# Share of Ti replaced by Zr needed to reach a target Young's modulus in TiNiGe (half-Heusler)

We look for the share of Ti replaced by Zr at which the Young's modulus of TiNiGe (half-Heusler) equals 230.3 GPa, allowing a tolerance of 0.5 GPa. The answer comes from calculations with PBE0 in the unnamed plane-wave code. Calculations are available only at the following settings: 0, 25, 50, 75 and 100 %.

At 50 %, the starting point, the result is 233.9 GPa. The value is above the target. One run alone does not show the direction, so we try 25 % next and obtain 237.3 GPa. A linear estimate from the last two results puts the target near 76 %. We run the closest available setting, 75 %, and obtain 231.7 GPa. The last step went the right way but not far enough, so the next run goes further, to 100 %. It gives 230.5 GPa. This meets the target within the tolerance, and the search stops after four runs.